Selection of a crystal with a target effective hole mass from crystals that contain molybdenum

Among 10 crystals that contain molybdenum, a crystal is sought whose effective hole mass equals 0.81 mₑ to within 0.01 mₑ. Candidates are calculated one after the other with r2SCAN+rVV10 in VASP. All values refer to crystal structures that had been relaxed with PBE+D3(BJ) in an earlier step.

Values of the minimum direct gap, known from earlier calculations, are tabulated below for all candidates.

| candidate | structure | minimum direct gap (eV) |
|---|---|---|
| Mo2TeS3 | Imm2 | 0.71 |
| Mo2Se3S | P-3m1 | 1.54 |
| WMoTeSe3 | Pmn2_1 | 1.03 |
| Mo4SeS7 | Cm | 1.51 |
| MoS2 | P6_3/mmc | 1.82 |
| Mo2Se3S | P3m1 | 1.31 |
| W2MoSe2S4 | Cm | 1.55 |
| Mo4TeSe7 | Pm | 1.09 |
| Mo2TeSeS2 | Pm | 1.19 |
| WMo3S8 | Imm2 | 1.63 |

For crystals that contain molybdenum, earlier results indicate that the effective hole mass is mostly smaller where the minimum direct gap is larger. The choice of the next candidate follows this. For WMoTeSe3, the first candidate, the calculated effective hole mass is 1.01 mₑ. Since the value is too high, a candidate with a larger minimum direct gap follows, namely Mo2TeSeS2 with 1.19 eV. The calculation gives 0.97 mₑ. As the value exceeds the target, the next candidate is chosen with a larger minimum direct gap. This is Mo2Se3S (P3m1) (1.31 eV), which yields 0.83 mₑ. With the value too high, Mo4SeS7 is chosen next for its larger minimum direct gap of 1.51 eV. Its result is 0.71 mₑ. After four runs, no crystal satisfying the criterion has been found. The results obtained and the rule that directed the search indicate a minimum direct gap in the range from 1.31 eV to 1.51 eV for the wanted crystal. No candidate that has not yet been tried lies in this range. The nearest value recorded is 0.83 mₑ, for Mo2Se3S (P3m1).